We search among 8 crystals of two elements for one with a band gap of 2.12 eV within 0.20 eV, computing one candidate at a time with revM06 in VASP. The mean atomic mass is already known for every candidate. The table lists it:

| candidate | structure | mean atomic mass (u) |
|---|---|---|
| HgS | wurtzite | 116 |
| Mg2C | antifluorite | 20 |
| HgSe | wurtzite | 140 |
| Al2O3 | R-3c | 20 |
| YN | rock salt | 51 |
| HgTe | wurtzite | 164 |
| Ga2O3 | R-3c | 37 |
| Ca2C | antifluorite | 31 |

Among crystals of two elements, a higher mean atomic mass has mostly gone together with a smaller band gap in earlier results, and the search makes use of this. The first candidate is Mg2C, and its band gap comes out as 2.86 eV. Too high. Next comes Ca2C, with a higher mean atomic mass of 31 u. We obtain 2.15 eV. The result lies within the tolerance. We take this crystal as the answer and end the search.